At which biaxial strain in the (0001) plane does the mean nearest-neighbour distance of CdPbTeSe (R3m) reach 2.961 Å, within 0.002 Å? We answer this with PBEsol calculations in GPAW. The settings you can choose from are 0, +1, +2 and +3 %, and nothing in between can be run.

We start at +3 % and get 2.973 Å.

So far the value is too high. Since stretching a crystal usually moves its atoms apart, the next run uses +2 %, which gives 2.962 Å. The result is within the tolerance, and the search is finished after two runs.